## Step by step: choosing the strain along [0001] under uniaxial stress for a wanted mean nearest-neighbour distance in Zn2TeSe (P3m1)

We searched for the strain along [0001] under uniaxial stress at which Zn2TeSe (P3m1) had a mean nearest-neighbour distance of 2.4994 Å, allowing a deviation of 0.0010 Å. All runs used r2SCAN in VASP. We restricted ourselves to -3.6, -2.4, -1.2 and 0 %, because no calculations could be carried out at any other setting.

As a starting point we chose -3.6 %. The result was 2.4927 Å. At this point the value was too low. We knew that stretching a crystal usually moves its atoms apart, so we chose -1.2 % as the next setting, on the side that this pointed to. It gave 2.5062 Å. The last two runs defined a straight line, which met the target at about -2.4 %. We chose -2.4 % as the nearest setting, and it gave 2.4991 Å. This met the target of 2.4994 Å within the tolerance, so we stopped.